For GeSb2Te4 (single layer), I look for the biaxial strain in its plane that brings the band gap to 0.751 eV, with a tolerance of 0.007 eV. Each run is an HSE06@PBE calculation in GPAW 26.7.0. Before these calculations, I relaxed the crystal structures with PBEsol. The settings at which I am able to carry out runs are -0.75, 0, +0.75 and +1.5 %.

I start with a run at 0 % and obtain 0.710 eV.

That is too low, and a single run does not tell me which way to go, so I make a second run at −0.75 %. It gives 0.752 eV.

This result lies within the tolerance of the target value, so no further run is needed.

If I interpolate between the runs, the value of exactly 0.751 eV lies at about −0.732 %.